Among 12 crystals of three elements, we look for a band gap of 3.688 eV within 0.300 eV, running HSEsol calculations in VASP for one candidate at a time. A relaxation with PBEsol provides the crystal structures for these calculations.

The following table gives the known mean atomic mass for each candidate.

```
candidate                  mean atomic mass (u)
ZnCuO2 (P-4m2)                            40.23
HfWO4 (P4/mmm)                            71.05
Mg3ZnS4 (Pm-3m)                           33.32
Cd2AsBr (P3m1)                            94.91
ScInO3 (P6_3/mmc)                         41.55
Zn3TeSe2 (P-3m1)                          80.28
MnCr2O4 (I4_1md)                          31.85
RbMgF3 (cubic perovskite)                 33.35
Sc3AlN4 (P4/mmm)                          27.23
Li8HfO6 (R-3)                             22.00
PdTeS (Pca2_1)                            88.69
ScAlN2 (P4/mmm)                           24.99
```

The search relies on earlier results for crystals of three elements, in which a higher mean atomic mass mostly comes with a smaller band gap.

We start with ZnCuO2, which gives 0.000 eV. The result is too low, so we move to a crystal with a lower mean atomic mass: Li8HfO6, with 22.00 u. It gives 7.111 eV. The linear estimate through the last two points is a mean atomic mass of 30.78 u. The nearest candidate still open is MnCr2O4, with 31.85 u. The result is 3.805 eV. With this result the crystal matches 3.688 eV, and the search stops after three runs.